The aim is to find the thickness of a film with (110) faces at which SrC2 (I4/mmm) attains an electron affinity of 2.598 eV (tolerance 0.020 eV). Calculations with HSE06@PBE in GPAW are used to answer this. The crystal structures had been relaxed beforehand with r2SCAN. The runs were restricted to 5.8, 8.7, 11.6 and 14.6 Å, and no other settings can be evaluated.

A first calculation is made at 11.6 Å, with the result 2.554 eV. The value falls short of the target, and one run alone does not indicate the direction of change. A second run at 8.7 Å yields 2.456 eV. The value moved further from the target, so the other side is tried: at 14.6 Å, the value is 2.595 eV. With this result inside the tolerance, the search stops.